We seek, among 9 crystals that contain lead, one whose band gap is 0.864 eV within 0.090 eV, calculating the band gap of one candidate at a time with vdW-DF2 in SIESTA 5.4.2. All structures were first relaxed with PBEsol. The table gives the known mean atomic mass of each candidate.

| candidate | structure | mean atomic mass (u) |
|---|---|---|
| ZrHfSnPbO6 | F-43m | 69.16 |
| Sc2ZrPbO6 | R32 | 48.43 |
| Pb2SeS | Pmm2 | 131.36 |
| SrTi2PbO6 | I-42m | 48.65 |
| BaNb2PbO6 | P4/mmm | 62.63 |
| Ni3PtSiPb | P3m1 | 101.07 |
| HgSnPb2 | Cm | 183.42 |
| LaAlPb | I4_1md | 124.36 |
| HfTiPb2O6 | P4/mmm | 73.68 |

Among crystals that contain lead, a higher mean atomic mass has mostly gone with a smaller band gap in earlier results. The choice of candidate follows this trend.

The first candidate is SrTi2PbO6. Its band gap: 1.966 eV. Since the last result is too high, the next candidate has a higher mean atomic mass: Ni3PtSiPb, at 101.07 u, giving 0.000 eV. The linear estimate for the mean atomic mass is about 78.03 u, and of the remaining candidates HfTiPb2O6 comes nearest, with 73.68 u. It gives 1.735 eV. After three runs, the search ends without a match. The results and the search rule place the required mean atomic mass between 73.68 u and 101.07 u, and none of the untried candidates falls in that range. The nearest value obtained is Ni3PtSiPb's, 0.000 eV.